**Tuning the mean nearest-neighbour distance of Sr2Ca2As2O (Cmm2) by biaxial strain in the (100) plane**

We ask at which biaxial strain in the (100) plane the mean nearest-neighbour distance of Sr2Ca2As2O (Cmm2) reaches 2.6048 Å, within 0.0040 Å, and answer with PET-OMAD-S calculations in UPET 0.3.1. Runs are available at -2, -1, 0, +1 and +2 % and at no other setting.

The search begins at 0 %, which gives 2.6249 Å.

It is known that stretching a crystal usually moves its atoms apart. As the present result is too high, the search continues with −1 % and finds 2.6064 Å.

The result lies within the tolerance, which ends the search after two runs.